We require a crystal, from 14 crystals that contain titanium, whose maximum zone-centre phonon frequency without LO shift is 745.19 cm⁻¹ (tolerance 20.00 cm⁻¹). Each candidate is calculated in turn with CP2K at the rev-vdW-DF2 level.

Each candidate's mean atomic mass is known in advance, as shown here.

| candidate | structure | mean atomic mass (u) |
|---|---|---|
| Ti2SnS6 | P-3m1 | 45.2 |
| TiH2 | fluorite | 16.6 |
| HfTiC2 | R3m | 62.6 |
| TiGeO3 | R-3 | 33.7 |
| ZrTiC2 | P4/mmm | 40.8 |
| TiPd3 | Cu3Au type | 91.8 |
| TiSnSe4 | C2/m | 80.4 |
| HfTiS4 | P2/m | 59.1 |
| TiSiC2 | R3m | 25.0 |
| TiS3 | P2_1/m | 36.0 |
| TiPtSe2S2 | P2/m | 77.5 |
| TiGe | zinc blende | 60.2 |
| TiSeS | P3m1 | 53.0 |
| Ti2Se3S | P3m1 | 60.8 |

Among crystals that contain titanium, a higher mean atomic mass has generally gone with a lower maximum zone-centre phonon frequency without LO shift in earlier results, and the search is steered accordingly.

We began with Ti2Se3S, which gives 349.15 cm⁻¹. The value falls short of the target. We therefore moved to TiGeO3, whose mean atomic mass is lower at 33.7 u, and obtained 662.81 cm⁻¹. The last two results, joined by a straight line, point to a mean atomic mass of about 26.6 u. TiSiC2, with 25.0 u, is the closest remaining candidate and gives 742.29 cm⁻¹. TiSiC2 meets the target with 742.29 cm⁻¹, after three runs.